**Matching a target Debye temperature among crystals that contain titanium**

We look for a Debye temperature of 344 K, within 10 K, among 13 crystals that contain titanium. Each candidate is calculated in turn with PET-MAD-S 1.6 in UPET. The mean atomic mass of each candidate is already known and is listed below.

| candidate | structure | mean atomic mass (u) |
|---|---|---|
| Ti4C3N | Pm-3m | 30.2 |
| Hf2TiC2N | P3m1 | 73.8 |
| HfTi4CN4 | Imm2 | 43.8 |
| ZrTiC2 | I4_1/amd | 40.8 |
| ZrTi3Si4 | P2_1/m | 43.4 |
| HfTi5Si4 | P4/m | 53.0 |
| Ti2NbAl9 | C2/m | 36.0 |
| HfTiRu2O8 | P2/m | 46.4 |
| TiTa2N3 | I4/mmm | 75.3 |
| Ti2MoCN2 | P3m1 | 38.6 |
| Ti2AlCu | P2_1/m | 46.6 |
| TiTaCu6 | Pmm2 | 76.3 |
| Ti3Al2WC2 | P3m1 | 50.7 |

The choice is guided by a trend seen earlier for crystals that contain titanium. Those with a higher mean atomic mass mostly show a lower Debye temperature.

Candidate 1 is ZrTiC2. The calculation gives 768 K. Above the target. Next is TiTaCu6, with a mean atomic mass of 76.3 u, which is higher. The calculation gives 341 K. This crystal is the one that was looked for, so the search stops here.